The biaxial strain in the (0001) plane is varied until the mean nearest-neighbour distance of NaSn2As2 (R-3m) equals 2.746 Å to within 0.002 Å. Each run is a calculation with PBEsol in VASP 6.6.1. The set of admissible settings is restricted to -1.5, -0.75, 0, +0.75 and +1.5 %.

An initial calculation at 0 % yields 2.764 Å. The present value is too high. As stretching a crystal usually moves its atoms apart, the appropriate next setting is −0.75 %. The calculation at this setting gives 2.755 Å. Fitting a straight line to the two most recent runs gives an estimate of about −1.50 %. The nearest setting that can be used is −1.5 %, where the result is 2.746 Å. This is sufficiently close to 2.746 Å, and the search concludes at this point.